Adjusting share of Cd replaced by Zn to obtain a given lattice parameter a for CdTe (zinc blende)

I want to find the share of Cd replaced by Zn at which CdTe (zinc blende) has a lattice parameter a of 6.26 Å, within 0.02 Å. For this, I run bond-order calculations in LAMMPS. The protocol allows runs at 0, 25, 50, 75 and 100 % and at no other settings.

At 25 %, the first calculation yields 6.37 Å. The result exceeds the target. To see which way to move, I make a second run at 50 %, which gives 6.26 Å. The result lies within the tolerance. I end the search after two runs.